Calculations with PBE in Quantum ESPRESSO 7.5 seek the strain along [100] under uniaxial stress at which the transverse strain of Ba2SrTi3O9 (Pmm2) equals -0.26 %, within 0.05 %. Runs can be made at -1, -0.5, +0.5 and +1 % only.

A first calculation at -0.5 % yields 0.24 %. The result so far was too high. Since a crystal that is stretched in one direction usually shrinks across it, the next run used +1 %. It gave -0.43 %. By a linear estimate, the target lies at about +0.62 %. The run is made at +0.5 %, the nearest possible setting. It yields -0.23 %. The value is within the tolerance of the target, so the search stopped.